Mean nearest-neighbour distance of crystals of space group P2: screening for a target value

A crystal with a mean nearest-neighbour distance of 1.8998 Å (tolerance 0.0300 Å) is sought among 14 crystals of space group P2. Each candidate is calculated in turn, using SevenNet-l3i5+D3(BJ) in SevenNet. Candidates and their mean atomic masses, known in advance:

| candidate | mean atomic mass (u) |
|---|---|
| ZrHfCl4F4 | 48.8 |
| ZrSiO4 | 30.6 |
| LuScTaNbO8 | 51.8 |
| HfTiF8 | 37.8 |
| TiSiO4 | 23.3 |
| ZrHfCl8 | 55.3 |
| HfTiI8 | 124.2 |
| HfSiO4 | 45.1 |
| SiGeO4 | 27.5 |
| HfTiCl8 | 51.0 |
| ScVCl8 | 37.9 |
| ScTaCl8 | 51.0 |
| HfTiBr8 | 86.6 |
| ZrHfBr4Cl4 | 73.1 |

Earlier results for crystals of space group P2 show that those with a higher mean atomic mass mostly have a larger mean nearest-neighbour distance. This trend, which holds for crystals of space group P2, was used to guide the choice.

The search begins with ScVCl8, which gives 2.2896 Å.

Too high. Next is TiSiO4, whose mean atomic mass is lower (23.3 u). Result: 1.6822 Å.

A straight line through the last two results puts the target at a mean atomic mass of about 28.5 u. Of those left, SiGeO4 comes nearest (27.5 u) and gives 1.6647 Å.

SiGeO4 does not follow the rule of thumb: its result moved away from the target. Factors besides the mean atomic mass matter. Search continued. Since the result is too low, HfTiF8 follows, its mean atomic mass being higher at 37.8 u. It gives 1.8796 Å.

This crystal is the one sought, and the search ends here.